## Search among crystals that contain barium for a target effective hole mass

This section records a search among 13 crystals that contain barium for one with an effective hole mass of 0.856 mₑ, within 0.030 mₑ. Each candidate was calculated in turn with PBEsol in VASP 6.6.1. Earlier calculations give the minimum direct gap of all candidates, as listed below.

\begin{tabular}{lrr}
\hline
candidate & structure & minimum direct gap (eV) \\
\hline
Ba3Y2O5F2 & I4/mmm & 3.8 \\
CsBaBr3 & Pnma & 4.4 \\
Ba3Si2 & P4\_32\_12 & 0.4 \\
Ba3Zr2O7 & I4/mmm & 3.2 \\
BaTiSe3 & P3m1 & 0.6 \\
BaMgAg2P2O8 & P-3m1 & 2.9 \\
Ba3SrTaNbO9 & P3m1 & 3.2 \\
BaSc2HfO6 & R32 & 2.8 \\
BaSn2PbO6 & Imm2 & 1.8 \\
BaPb3Se2S2 & R-3m & 0.8 \\
BaMoSe4 & I4\_1/a & 0.5 \\
BaSrCu2S2F2 & P4mm & 1.7 \\
BaSr2Cl6 & P-6 & 4.4 \\
\hline
\end{tabular}

I relied on a trend seen in earlier results for crystals that contain barium: where the minimum direct gap is larger, the effective hole mass is mostly larger as well.

A first run for BaTiSe3 gives 0.817 mₑ. The result lies below the target, so the next candidate was BaPb3Se2S2, with a larger minimum direct gap of 0.8 eV. Its result is 0.323 mₑ. Here the result for BaPb3Se2S2 went against the rule of thumb, away from the target. Since the minimum direct gap does not settle it, the search continues. Since the result is too low, the next candidate has a larger minimum direct gap. I chose BaSn2PbO6 (1.8 eV), which gives 2.342 mₑ. That is too high, so I turned next to a crystal with a smaller minimum direct gap: BaSrCu2S2F2, whose minimum direct gap is 1.7 eV. It gives 0.860 mₑ. This crystal meets the target of 0.856 mₑ, and I ended the search here.